**Pressure as a means of setting the density of Sr2HfTiO6 (P4/mmm)**

We seek the pressure at which the density of Sr2HfTiO6 (P4/mmm) equals 6.227 g/cm³ to within 0.020 g/cm³. The calculations use revPBE as implemented in SIESTA. Runs are limited to 0, 3, 6 and 9 GPa, and no intermediate settings are available.

We begin at 0 GPa, which gives 6.126 g/cm³. So far the value is too low. It is known that pressure raises the density. The search therefore moves to 3 GPa, which gives 6.238 g/cm³. This meets the target: at 3 GPa the value is 6.238 g/cm³, after two runs in total.